Calculations with LAK in VASP are used to find a strain along [110] under uniaxial stress for TiCoSb (half-Heusler). At that setting, the transverse strain should equal −0.327 % within 0.060 %. Only the settings -2.4, -1.2, +1.2 and +2.4 % can be computed. Values between them are not available.

At −2.4 %, the starting point, the value is 0.658 %.

So far the result is too high. It is known that a crystal that is stretched in one direction usually shrinks across it. The search therefore moves to −1.2 %. The value there is 0.318 %.

Drawing a straight line through the last two points, we expect the target near +1.1 %. The run at +1.2 %, the nearest setting, gives −0.304 %.

This meets the target. At +1.2 %, the value is −0.304 %, close enough to −0.327 %. The search took three runs.

For reference, the runs are listed below in the order in which they were made.

```json
[
  {"strain (%)": -2.4, "transverse strain (%)": 0.658},
  {"strain (%)": -1.2, "transverse strain (%)": 0.318},
  {"strain (%)": 1.2, "transverse strain (%)": -0.304}
]
```